This section describes a search for the strain along [010] under uniaxial stress that brings the density of Si3Ge5Sn2 (Imm2) to 4.884 g/cm³, with a tolerance of 0.008 g/cm³. All runs use LDA in CP2K. Calculations can be performed only at -1.5, 0, +1.5 and +3 %.

A first calculation at 0 % yields 4.952 g/cm³.

So far the result is too high. It is known that stretching a crystal usually lowers its density. The search is therefore moved to +1.5 %, and 4.909 g/cm³ is obtained.

A linear estimate places the target at about +2.4 %. Since +3 % is the nearest setting available, the next run is made there, with a result of 4.867 g/cm³.

The search ends without a match. Between +1.5 % and +3 %, which are neighbours among the available settings, the target of 4.884 g/cm³ is crossed, yet both results fall outside the tolerance. +3 % comes closest, giving 4.867 g/cm³. Linear interpolation places the target at about +2.4 %.